## Setting the minimum optical phonon frequency of TaNbRu2 (P4/mmm) by biaxial strain in the (001) plane

For TaNbRu2 (P4/mmm), we look for the biaxial strain in the (001) plane that brings the minimum optical phonon frequency to 102.12 cm⁻¹, to within 0.50 cm⁻¹, using PET-OMat-S calculations in UPET. For this, the options are -3.6, -2.4, -1.2 and 0 %, with nothing outside that list.

The first run, at 0 %, gives 107.31 cm⁻¹. Run one used an extreme setting, and its value was too high. That leaves settings on one side only, and −1.2 % comes next, giving 104.90 cm⁻¹.

A straight line through the last two runs reaches the target at about −2.6 %. The nearest available setting is −2.4 %, which gives 101.86 cm⁻¹. At −2.4 % the result is 101.86 cm⁻¹, which meets the target of 102.12 cm⁻¹. That took three runs.